You want to know which of 14 crystals that contain silver comes to a maximum zone-centre phonon frequency without LO shift of 194.5 cm⁻¹, give or take 6.0 cm⁻¹. I work through them one at a time with PET-OMAD-S in UPET. The table below lists the mean nearest-neighbour distance of each candidate from earlier calculations.

| candidate | structure | mean nearest-neighbour distance (Å) |
|---|---|---|
| Cu2AgRu | P3m1 | 2.569 |
| Ag3SBr | R32 | 2.527 |
| ZnAgSb | half-Heusler | 2.747 |
| YAlAg2 | Heusler | 2.918 |
| Zn3Ag3AsP2 | P-6 | 2.580 |
| LiGaAgPt | F-43m | 2.676 |
| TiTaAg2 | P-6m2 | 2.801 |
| AgIrRu2 | Pmmm | 2.628 |
| In3Ag3BiSb | Pmm2 | 2.900 |
| Cu2AgPt | P4/mmm | 2.604 |
| In4CuAg | I422 | 2.817 |
| BaMgAgGe2 | I-4m2 | 2.795 |
| CsAgPb2I6 | P4/mmm | 3.293 |
| MgCuAg | Imma | 2.669 |

The choice follows a trend from earlier results for crystals that contain silver: a larger mean nearest-neighbour distance mostly comes with a lower maximum zone-centre phonon frequency without LO shift.

1. LiGaAgPt goes first, at 350.0 cm⁻¹.
2. That is too high, so I take a crystal with a larger mean nearest-neighbour distance next: YAlAg2, whose mean nearest-neighbour distance is 2.918 Å. It gives 198.4 cm⁻¹.

This meets the target 194.5 cm⁻¹ within the tolerance, and the search ends with this crystal.